Using share of S replaced by Se to adjust the lattice parameter b of PbSnS2 (Pmm2)

The goal is a lattice parameter b of 5.9842 Å for PbSnS2 (Pmm2), with a tolerance of 0.0100 Å. We vary the share of S replaced by Se and calculate each case with LDA in the unnamed plane-wave code. Runs can only be made at 0, 25, 50, 75 and 100 %.

We start at 75 %. The result is 5.9353 Å. Too low. Since one run gives no direction, the next run is at 50 %, and it yields 5.8770 Å.

From the last two points, a straight line predicts the target at roughly 96 %. At 100 %, the nearest available setting, we get 5.9801 Å. The result lies within the tolerance, so no further runs are needed.